# Choice of strain along [0001] under uniaxial stress for a target density in CsW3O9 (P6/mmm)

This entry determines, by PBEsol calculations in VASP 6.6.1, the strain along [0001] under uniaxial stress at which CsW3O9 (P6/mmm) attains a density of 7.473 g/cm³ within 0.006 g/cm³. I can only run calculations at the following settings: -1, -0.5, 0, +0.5 and +1 %.

A first calculation at 0 % yields 7.533 g/cm³.

So far the result is too high. It is known that stretching a crystal usually lowers its density. This points me to +1 %, and that run gives 7.470 g/cm³.

The result falls inside the tolerance, and I stop the search at this point.

Exactly 7.473 g/cm³ would, by interpolation between the runs, lie at about +0.952 %.